Locating a target in-plane stress for Zn3Te2Se (P3m1) by scanning the biaxial strain in the (0001) plane

At which biaxial strain in the (0001) plane does Zn3Te2Se (P3m1) attain an in-plane stress of -1.13 GPa, within 0.20 GPa? PBEsol calculations in VASP address this. Within this study, simulations are restricted to -2, -1, +1 and +2 %.

A first calculation at +2 % returns 2.06 GPa. Because more stretching needs more tensile stress, a result that is too high points to -1 % as the next setting. This run gives -1.13 GPa. This lies within the tolerance of the target, so the search ends after two runs.